**On the strain along [110] under uniaxial stress required for a given mean nearest-neighbour distance of GeSn (I-4m2)**

This problem asks for the strain along [110] under uniaxial stress that brings the mean nearest-neighbour distance of GeSn (I-4m2) to 2.889 Å, within 0.002 Å. Each run is a PBEsol calculation in SIESTA 5.4.2. Runs are possible at 0, +1.2, +2.4 and +3.6 %, and at no intermediate or other setting.

At 0 %, the first calculation yields 2.855 Å. It is known that stretching a crystal usually moves its atoms apart. As the value so far is too low, the next setting lies on the side this indicates, and the run at +1.2 % gives 2.866 Å.

Drawing a straight line through the last two points puts the target near +3.7 %. The next run is therefore made at +3.6 %, the nearest available setting, and gives 2.889 Å. The target is thus met within the tolerance, and the search concludes after three runs.